**Finding the pressure at which NaN3 (R-3m) reaches a target density**

To find the pressure at which the density of NaN3 (R-3m) is 1.908 g/cm³, within 0.040 g/cm³, I ran a series of calculations with PET-OMAD-S in UPET 0.3.1. Runs are possible only at 0, 2.5, 5, 7.5 and 10 GPa, so that is the set of settings to choose from.

I started at 2.5 GPa and got 2.024 g/cm³.
The value so far was too high, and since pressure raises the density, the next setting had to lie on the side that corrects this. I chose 0 GPa, which gave 1.842 g/cm³.
The search ended without a match. The target of 1.908 g/cm³ lies between the results for the neighbouring settings 0 GPa and 2.5 GPa, but neither comes within the tolerance. 0 GPa is the closer one, giving 1.842 g/cm³. Interpolating linearly between the two, the target would be reached at about 0.9 GPa.